For Al4Ni2W3 (C222), the pressure is varied until the lattice parameter b equals 7.9874 Å within 0.0050 Å. All runs use PBEsol in VASP. No settings other than 0, 2.5, 5 and 7.5 GPa are available for runs.

The search begins at 0 GPa, which gives 8.0484 Å. So far the result is too high. It is known that pressure usually shortens the lattice parameters. The next setting was therefore 2.5 GPa, which gave 8.0165 Å.

The last two runs, joined by a straight line, point to about 4.8 GPa. At 5 GPa, the nearest available, 7.9861 Å is obtained. This is close enough to the target. The search was completed in three runs.